Tuning the transverse strain of Sn5O6 (P2_1/c) by strain along [001] under uniaxial stress

This section asks which strain along [001] under uniaxial stress gives Sn5O6 (P2_1/c) a transverse strain of −0.73 %, within 0.07 %, and answers it with MACE-MPA-0+D3(BJ) calculations in MACE 0.3.16. Calculations can be done at -2, -1, +1 and +2 % and at no other setting.

The first value, obtained at −1 %, is 0.37 %. It is known that a crystal that is stretched in one direction usually shrinks across it. With the current value too high, the search continues at +1 %, which yields −0.37 %.

A straight line through the two latest results crosses the target near +2.0 %. The closest available setting is +2 %, and it yields −0.73 %. The run at +2 % gives −0.73 %, which meets the target. The search took three runs.